For Se (P3_221), we want the biaxial strain in the (10-10) plane that gives a minimum direct gap of 0.733 eV within 0.030 eV. Calculations with LDA in Elk settle this. The crystal structures were relaxed beforehand with PBE+D3(BJ). Runs are possible only at the following settings: -3.6, -2.4, -1.2 and 0 %.

The search begins with a run at 0 %, which gives 0.416 eV. Starting from an extreme setting gave a value that is too low. That leaves settings on one side only, and the next run, with -2.4 %, gives 0.642 eV. A straight line through the last two runs reaches the target at about -3.4 %. The nearest available setting is -3.6 %, which gives 0.785 eV. Between -3.6 % and -2.4 % the result crosses the target of 0.733 eV, yet neither setting is close enough. The best we can offer is -3.6 %, which gives 0.785 eV. Interpolating linearly between the two gives an estimate of about -3.2 %.

The table below lists every run described above, in the order in which it was made.

\begin{tabular}{lr}
\hline
strain (\%) & minimum direct gap (eV) \\
\hline
0 & 0.416 \\
-2.4 & 0.642 \\
-3.6 & 0.785 \\
\hline
\end{tabular}